## Finding the biaxial strain in the (11-20) plane at which Ba2ZrVS6 (P-3m1) reaches a target mean nearest-neighbour distance

The task is to tune the biaxial strain in the (11-20) plane for Ba2ZrVS6 (P-3m1) until its mean nearest-neighbour distance is 2.6123 Å, give or take 0.0003 Å. Each run is a PBE calculation in VASP 6.6.1. The available settings are -1.5, -0.75, 0, +0.75 and +1.5 %. No other values can be run.

The first run is at 0 %. It gives 2.6112 Å.

The value so far is too low. Since stretching a crystal usually moves its atoms apart, the next setting is +1.5 %. It gives 2.6128 Å.

Draw a straight line through the last two points. It hits the target near +1.03 %. The next run is at +0.75 % and gives 2.6121 Å.

That is close enough to 2.6123 Å. We stop here.